# Which of the crystals of four elements has the volume per atom we want

We search 13 crystals of four elements for a volume per atom of 14.72 Å³, within 0.20 Å³, calculating one candidate at a time with PBE+U in VASP. Here is the mean atomic mass for all the candidates, known before we begin:

| candidate | structure | mean atomic mass (u) |
|---|---|---|
| VFePbO5 | C2/m | 49 |
| VTl2I6O18 | P-1 | 56 |
| FePbBO4 | Pnma | 48 |
| Li3Fe4CoO8 | P-1 | 27 |
| NaLaCo2F8 | I422 | 36 |
| Ta2VCrO8 | Cmmm | 49 |
| CaVGeO5 | C2/c | 30 |
| Li2VAgF6 | P2_1/c | 29 |
| Na8Ni2Ag6O9 | P-3 | 44 |
| Sr4In2Co2O9 | Fmmm | 50 |
| NiSnOF5 | C2/m | 36 |
| Sr5V3Co2O14 | P-3m1 | 39 |
| K2Y2V3O10 | I4/mmm | 33 |

If we look at earlier results for crystals of four elements, a higher mean atomic mass mostly comes with a larger volume per atom. We choose the next candidate with that in mind. We start with VTl2I6O18, and its volume per atom comes out at 17.04 Å³. The result is above the target, so we go for a lower mean atomic mass. With Na8Ni2Ag6O9, at 44 u, we get 14.54 Å³. That is the one we want, so we stop the search after two runs.